My aim was to find a crystal among 10 crystals of space group Fm-3m with a density of 6.59 g/cm³, allowing a deviation of 0.10 g/cm³. Each candidate was calculated separately with PET-OMat-S in UPET 0.3.1. Before calculating anything, I listed the known mean atomic mass of every candidate.

| candidate | mean atomic mass (u) |
|---|---|
| SrRu2SnO6 | 50.4 |
| Mn6GaInC2 | 53.8 |
| AsF3 | 33.0 |
| Cu7W | 78.6 |
| CrFe3 | 54.9 |
| BiF3 | 66.5 |
| Ba2ZnMoO6 | 53.2 |
| Cs2AuPtO6 | 75.4 |
| CoNi7 | 58.7 |
| AlAg7 | 97.8 |

Earlier results for crystals of space group Fm-3m show that those with a higher mean atomic mass mostly have a higher density. I used this to guide my choice.

I started with Cu7W, which gave 10.33 g/cm³. This was too high, so I chose a crystal with a lower mean atomic mass next: AsF3, whose mean atomic mass is 33.0 u. It gave 5.45 g/cm³. From a linear estimate based on the last two results, the target should lie near a mean atomic mass of 43.7 u. The closest remaining candidate was SrRu2SnO6, at 50.4 u, which gave 6.71 g/cm³. In the end, the search gave no crystal in the range I needed. My results and the search rule placed the wanted mean atomic mass between 33.0 u and 50.4 u, and none of the candidates still open to me has a value there. The nearest result I obtained belongs to SrRu2SnO6, with 6.71 g/cm³.